We searched for the strain along [11-20] under uniaxial stress at which the volume per atom of MgCo6Ge6 (P6/mmm) equals 12.82 Å³ to within 0.01 Å³. All runs used PET-OMAD-S as implemented in UPET. Only the settings 0, +1.2, +2.4 and +3.6 % can be computed.

A first calculation at 0 % yielded 12.65 Å³. So far the result is too low. It is known that stretching a crystal usually gives it more volume. The search therefore moves to +2.4 %. There the value is 12.82 Å³. This run, at +2.4 %, gave 12.82 Å³ and met the target. In total, the search took two runs.